Which of 12 crystals of two elements has a band gap of 6.026 eV, within 0.200 eV? We calculate the band gap with WC in SIESTA, one candidate at a time. r2SCAN provides the relaxed crystal structures that these calculations start from. For every candidate, we already know the mean atomic mass, listed here:

```
candidate,structure,mean atomic mass (u)
CrTe,NiAs type,90
Ru2Si,P6_3/mmc,77
Cu2S,Pn-3m,53
SiO2,rutile,20
WO3,P4/ncc,58
CO2,P6_222,15
Si7Ge,Pm,34
VRh8,I4/mmm,97
Sr3As4,Fdd2,80
VO2,rutile,28
Sr2N,R-3m,63
SiC2,P3m1,17
```

To choose among the candidates, the search uses what earlier results show for crystals of two elements, namely that a higher mean atomic mass mostly comes with a smaller band gap. For CrTe, the first candidate, the calculated band gap is 0.000 eV. Since the value is too low, we choose CO2, with a lower mean atomic mass of 15 u. The calculation gives 6.093 eV. So the search ends here, with the crystal it looks for.